Finding the pressure that gives Zr9Pd11 (I4/m) a desired lattice parameter c

The question addressed here is at which pressure the lattice parameter c of Zr9Pd11 (I4/m) reaches 6.623 Å, within 0.010 Å, and it is answered by EAM calculations in LAMMPS. Calculations are available only at 0, 4, 8 and 16 GPa, so the answer can be given only in terms of these settings.

Starting at 0 GPa, the first run returns 6.670 Å. The value obtained so far is too high, and since pressure usually shortens the lattice parameters, the next run was placed at 4 GPa, which gave 6.618 Å. This falls within the tolerance around the target of 6.623 Å, so the search closes after two runs. If one interpolates between the runs, exactly 6.623 Å is expected at about 3.62 GPa.